Our question: among 14 films that contain indium, which one has an ionisation energy of 4.65 eV, to within 0.09 eV? Each candidate is calculated separately with PBE in SIESTA 5.4.2. The structures used here were relaxed beforehand with PBEsol, another method.

The following table collects the band gap of each candidate from earlier calculations.

```
candidate           crystal structure                    film  band gap (eV)
Al2InN3(10-10)                      –  8 Å, In at the surface          0.606
AlIn2Cu3O6(010)                  C2/m                  14.2 Å          0.409
GaIn4Sb3As2(11-20)                R3m                   6.7 Å          0.277
Sc2GaInO6(10-10)                P-3m1                   5.8 Å          1.405
InAuSb2(11-20)                   P3m1                   6.4 Å          0.168
MgGaInO4(11-20)                   R3m                   6.7 Å          1.858
AlInCdO4(11-20)                   R3m                   6.6 Å          1.382
YAlInN3(11-20)                   P3m1                   9.7 Å          0.534
AlGaIn2As4(010)                    Cm                   6.2 Å          0.378
Al2GaIn2P5(11-20)                 R3m                   8.0 Å          1.352
Al3In2P5(100)                    Imm2                   4.0 Å          2.079
InCuSe2(110)                    I-42d                   4.1 Å          1.451
AlInO3(11-20)                     R3c                   5.2 Å          1.677
YSc2In2N5(010)                   Immm                   9.3 Å          1.422
```

Earlier results for films that contain indium show that those with a larger band gap mostly have a higher ionisation energy. We can use this to guide our choice.

We start with AlGaIn2As4(010). The calculation gives 4.93 eV. The result is above the target. Following the rule of thumb, we move to a smaller band gap and choose InAuSb2(11-20) (0.168 eV), which gives 4.56 eV. This is within the tolerance of the target, so this crystal is the one we were looking for.